The question is which biaxial strain in the (100) plane gives MgMnZnN3 (Cc) a density of 4.32 g/cm³, within 0.01 g/cm³. It was answered by calculations with PBE in Quantum ESPRESSO. Calculations are available only at the following settings: -2.4, -1.2, 0, +1.2 and +2.4 %.

A first calculation at 0 % yields 4.39 g/cm³.

The value so far is too high. Since stretching a crystal usually lowers its density, the next setting to try is +2.4 %, which gives 4.26 g/cm³.

A straight line through the last two runs reaches the target at about +1.3 %. The nearest available setting is +1.2 %, which gives 4.32 g/cm³.

This is within the tolerance of the target, so the search stops here after three runs.